Finding a crystal with a given shear modulus among crystals that contain gallium

Among 16 crystals that contain gallium, I look for one whose shear modulus is 114 GPa within 3 GPa. Each candidate gets its own PET-OMAD-S calculation in UPET. The volume per atom of each candidate is known from earlier calculations and is listed below.

| candidate | structure | volume per atom (Å³) |
|---|---|---|
| Al4GaIn3As2P6 | Cm | 22.77 |
| Al2Ga6Sb2AsP5 | Pm | 22.39 |
| Ga3P2N | P3m1 | 17.03 |
| GaInB2N4 | P3m1 | 9.45 |
| Ti3Ga | P6_3/mmc | 15.72 |
| Ga2In5N7 | R3m | 14.34 |
| GaPt6As | P4/mmm | 15.03 |
| Sc3Ga2InN6 | C2/c | 10.85 |
| Al2GaSb2N | Imm2 | 21.36 |
| Ga2InAs3 | I-4m2 | 24.50 |
| MgGa2P2 | P6_3/mmc | 19.02 |
| Zn3GaN4 | P-43m | 11.53 |
| GaIn6Sb7 | R3m | 33.78 |
| GaBN2 | R3m | 8.57 |
| YScGaAu | P-43m | 20.44 |
| Al2GaIn3N6 | P3m1 | 13.10 |

The choice follows what earlier results show for crystals that contain gallium, namely that the shear modulus tends to fall as the volume per atom rises.

I start with MgGa2P2, which gives 41 GPa. Since this falls short, the next candidate should have a smaller volume per atom. I choose GaBN2, at 8.57 Å³, and get 136 GPa. Drawing a straight line through the last two points, I expect the target near a volume per atom of 10.99 Å³. I take Sc3Ga2InN6, at 10.85 Å³ the nearest one left, and get 112 GPa. The result lies within the tolerance, so this crystal is the one sought.